The pressure at which CaClF (P4/nmm) attains a chosen band gap

Here the question is at which pressure the band gap of CaClF (P4/nmm) comes to 5.44 eV (within 0.01 eV). Calculations with PBEsol in Quantum ESPRESSO provide the answer. Runs are available at 0, 2.5, 5 and 10 GPa and at no other settings.

A first run at 0 GPa returns 5.51 eV. Because the first run was already at a limit of the range and came out too high, the remaining choices all fall on one side. 5 GPa was next in line and produced 5.38 eV.

A straight line through the last two runs reaches the target at about 2.7 GPa. The nearest available setting is 2.5 GPa, which gives 5.44 eV. This meets the target of 5.44 eV within the tolerance, which concludes the search.